## A search of crystals of space group C2/m for a prescribed longitudinal speed of sound

The target is a longitudinal speed of sound of 5.3 km/s, with a tolerance of 0.1 km/s, and the candidates are 12 crystals of space group C2/m. Their longitudinal speed of sound is calculated individually with MACE-MPA-0 in MACE. From earlier calculations, the mean nearest-neighbour distance of the candidates is as follows.

| candidate | mean nearest-neighbour distance (Å) |
|---|---|
| Mg4HfSnO8 | 2.044 |
| TaMo7 | 2.737 |
| Sr2LaTaN4 | 2.311 |
| Co8BC3 | 1.893 |
| Co2NiPtSi8 | 2.330 |
| GdAlO3 | 1.933 |
| Ge7TeSe6 | 2.827 |
| ScMnAu4 | 2.837 |
| Co2NiPt | 2.525 |
| ZrTi2MoGe4 | 2.579 |
| Nb3AlCo8 | 2.482 |
| Sc3GaN4 | 2.206 |

Earlier results for crystals of space group C2/m show that those with a larger mean nearest-neighbour distance mostly have a lower longitudinal speed of sound. This guides the choice of the next candidate.

Starting with Sc3GaN4, one obtains 8.6 km/s.

The result exceeds the target. The next candidate is therefore ScMnAu4, whose mean nearest-neighbour distance is larger at 2.837 Å. Its result is 3.7 km/s.

The last two results, connected by a straight line, point to a mean nearest-neighbour distance of about 2.631 Å. The next candidate is therefore ZrTi2MoGe4, whose mean nearest-neighbour distance of 2.579 Å is closest. Its result is 5.1 km/s.

Joining the two most recent results by a straight line indicates a mean nearest-neighbour distance of about 2.542 Å. Among those left, Co2NiPt (2.525 Å) lies nearest and gives 5.3 km/s.

Since this crystal matches the target of 5.3 km/s, the search concludes with it.